## Finding the pressure that gives Mn3CdTe4 (P-3m1) a desired change in volume per atom

To find out which pressure gives Mn3CdTe4 (P-3m1) a change in volume per atom of -12.9 %, within 0.7 %, we carry out a series of MACE-MPA-0 calculations in MACE. Calculations are available only at the following settings: 1.5, 3, 4.5 and 6 GPa.

The first run, at 6 GPa, gives -18.1 %.

The opening run was placed at the edge of the range of settings. Its result fell short of the target, which leaves only the settings on one side to explore. Moving to 4.5 GPa gives -13.3 %.

The result lies within the tolerance of the target value, so no further runs are needed.